The task is to locate the biaxial strain in the (100) plane at which MoO3 (Cmcm) reaches an in-plane stress of 3.422 GPa, with a tolerance of 0.400 GPa. Calculations were done with r2SCAN+rVV10 in VASP 6.6.1. Only the following settings can be checked: -1.6, -0.8, +0.8 and +1.6 %.

A first calculation at -0.8 % returns -1.852 GPa. At this stage the value is too low. Given that more stretching needs more tensile stress, +1.6 % is the setting to try. It returns 3.198 GPa. The result meets the target (3.422 GPa) within tolerance. Search complete.